Among 13 films with (11-20) faces, a crystal with an ionisation energy of 5.10 eV (tolerance 0.07 eV) was sought. Each candidate was calculated in turn with optB88-vdW in SIESTA 5.4.2. Structural relaxation had been done separately, with PBE. Values of band gap for all candidates, taken from previous calculations, were as follows.

```json
[
  {"candidate": "Cd2TeSe(11-20)", "crystal structure": "R3m", "film": "6.8 Å", "band gap (eV)": 1.48},
  {"candidate": "Al2Ga3P5(11-20)", "crystal structure": "R3m", "film": "5.8 Å", "band gap (eV)": 0.59},
  {"candidate": "ZrSiC2(11-20)", "crystal structure": "P6_3mc", "film": "8.3 Å", "band gap (eV)": 0.98},
  {"candidate": "SrZn2As2(11-20)", "crystal structure": "P-3m1", "film": "6.4 Å", "band gap (eV)": 0.65},
  {"candidate": "Bi(11-20)", "crystal structure": "R-3m", "film": "6.9 Å", "band gap (eV)": 0.23},
  {"candidate": "AlCuO2(11-20)", "crystal structure": "P6_3/mmc", "film": "5.8 Å", "band gap (eV)": 1.66},
  {"candidate": "AlGa2SbAs2(11-20)", "crystal structure": "P3m1", "film": "6.3 Å", "band gap (eV)": 0.40},
  {"candidate": "ZnSiN2(11-20)", "crystal structure": "R3m", "film": "6.1 Å", "band gap (eV)": 1.49},
  {"candidate": "Sb(11-20)", "crystal structure": "R-3m", "film": "6.6 Å", "band gap (eV)": 0.39},
  {"candidate": "GaInAs2(11-20)", "crystal structure": "P3m1", "film": "8.4 Å", "band gap (eV)": 1.13},
  {"candidate": "LiGaSe2(11-20)", "crystal structure": "R3m", "film": "10.1 Å", "band gap (eV)": 1.00},
  {"candidate": "Ga2SbAs(11-20)", "crystal structure": "R3m", "film": "6.4 Å", "band gap (eV)": 0.23},
  {"candidate": "Al5Sb2P3(11-20)", "crystal structure": "R3m", "film": "8.2 Å", "band gap (eV)": 0.96}
]
```

The choice was guided by earlier results for films with (11-20) faces, among which a larger band gap mostly went with a higher ionisation energy.

Run one was done for Bi(11-20) and gave 4.49 eV.

To bring the value up, a larger band gap was needed. SrZn2As2(11-20), at 0.65 eV, was calculated and returned 3.94 eV.

For SrZn2As2(11-20), the value went the wrong way despite the band gap. Other factors evidently played a part, and the search went on. With the result too low, the search moved to a larger band gap: ZnSiN2(11-20) (1.49 eV), which gave 5.84 eV.

A straight line through the last two results put the target at a band gap of about 1.16 eV. Of the remaining candidates, GaInAs2(11-20) came nearest (1.13 eV) and gave 5.20 eV.

By linear estimate, the target corresponded to a band gap of about 1.07 eV. LiGaSe2(11-20) was the closest remaining match at 1.00 eV and gave 5.65 eV.

The rule of thumb failed for LiGaSe2(11-20), whose result moved further from the target. The band gap was clearly not the only influence, and the search proceeded. With the result too high, the search moved to a smaller band gap: Al5Sb2P3(11-20) (0.96 eV), which gave 5.14 eV.

This crystal matched the requirement, and the search ended after six runs.